**Screening of crystals that contain antimony for a specified effective hole mass**

We require a crystal, from 12 crystals that contain antimony, whose effective hole mass is 0.23 mₑ (tolerance 0.02 mₑ). Each candidate is calculated in turn with GPAW at the r2SCAN level.

For each candidate, the band gap from previous calculations is tabulated below.

| candidate | band gap (eV) |
|---|---|
| NaSbN2 (R-3m) | 2.28 |
| Al3Sb2As (Cm) | 1.22 |
| Li2ScSbS4 (C2/m) | 1.33 |
| ZnAlSbSe (R3m) | 0.61 |
| Al6SbAs4P (C222) | 1.55 |
| AlGa5Sb2As4 (P1) | 0.85 |
| Al12Sb2AsP9 (Cm) | 0.84 |
| AlIn2SbP2 (Imm2) | 0.69 |
| Li2AgSbBr6 (Fm-3m) | 1.00 |
| Al3SbAsP (P3m1) | 0.86 |
| GaAlSb2 (P-4m2) | 0.77 |
| Ca2Mg4Bi3Sb (P3m1) | 1.14 |

The selection draws on earlier results for crystals that contain antimony, in which a larger band gap has mostly been accompanied by a larger effective hole mass.

The first calculation, for Ca2Mg4Bi3Sb, yields 0.20 mₑ. This is below the target, so a crystal with a larger band gap was chosen next: Al3Sb2As, whose band gap is 1.22 eV. It gives 0.22 mₑ. That matches the target of 0.23 mₑ, so this is the crystal being looked for.